# Search over share of In replaced by Ag for a chosen lattice parameter a of GaInS2 (I4/mcm)

The aim was to find the share of In replaced by Ag at which the lattice parameter a of GaInS2 (I4/mcm) reached 7.5571 Å, within 0.0500 Å. This was determined by calculations with r2SCAN in VASP. Only the settings 0, 25, 50, 75 and 100 % were open to calculation.

At 100 %, the starting point, the result was 7.2576 Å.

The first run, at an extreme setting, had fallen short of the target. With only one direction open, 50 % came next. Its result was 7.6953 Å.

From the last two runs, a linear estimate placed the target at roughly 66 %. The nearest setting available was 75 %, which gave 7.4680 Å.

Neither 50 % nor 75 % gave a result within the tolerance, although the two settings were neighbours and their results enclosed the target of 7.5571 Å. Of the two, 75 % was closer, with 7.4680 Å. The target would have been reached at about 65 % on a straight line between them.